### Screening of point defects in crystals that contain tin for a target substitution energy

It is to be found which of 11 point defects in crystals that contain tin reaches a substitution energy of 2.75 eV to within 0.20 eV. For this, r2SCAN calculations in VASP 6.6.1 are run on one candidate at a time.

The following table lists the change in volume per atom of the candidates, taken from earlier calculations.

```
candidate,crystal structure,defect,change in volume (%)
SiGe3Sn2N8,Pm,"Bi-doped, cell of 28 atoms",1.7
Cu2ZnSnSe4,I-42m,"Te-doped, cell of 32 atoms",2.7
ZnSnP2,I-42d,"As-doped, cell of 32 atoms",2.2
TiSnS4,I-4,"Al-doped, cell of 30 atoms",-1.3
Ba2SnO4,Pbam,"In-doped, cell of 28 atoms",0.8
HfSnS4,Imma,"Br-doped, cell of 24 atoms",2.5
Si2GeSnO8,P1,"Al-doped, cell of 24 atoms",3.0
Ge4SnC,P3m1,"Ga-doped, cell of 24 atoms",-2.8
HfSnO4,P-4m2,"Ta-doped, cell of 24 atoms",-0.1
SnSb,rock salt,"Mg-doped, cell of 32 atoms",-0.6
Si5SnC6,P31m,"Ge-doped, cell of 36 atoms",0.8
```

Among point defects in crystals that contain tin, a larger change in volume per atom has mostly been found together with a higher substitution energy in earlier results. The choice of the next candidate is guided by this.

A first calculation was made for Br-doped HfSnS4, giving -0.46 eV. Since the result was too low, Al-doped Si2GeSnO8 was chosen next for its larger change in volume per atom of 3.0 %. A value of 2.72 eV was obtained. This crystal is therefore taken to be the one sought, and the search is concluded after two runs.